The goal is a band gap of 8.00 eV for AlAgTe2 (I-42d), within 0.01 eV. We change the strain along [110] under uniaxial stress and calculate the band gap with Hartree-Fock, using the unnamed code. The structures used here come from an earlier relaxation with r2SCAN, which is another method. Pick the setting from this list: -1.6, -0.8, 0, +0.8 and +1.6 %. Other values cannot be run.

We start at 0 %. The result is 7.97 eV. This is too low. One run does not show which way to go. So we make a second run at +0.8 %. It gives 7.94 eV. We draw a straight line through the last two results. It meets the target at about −0.80 %. We run at −0.8 %, the closest setting we have, and get 8.00 eV. This is close enough to 8.00 eV. We stop after three runs.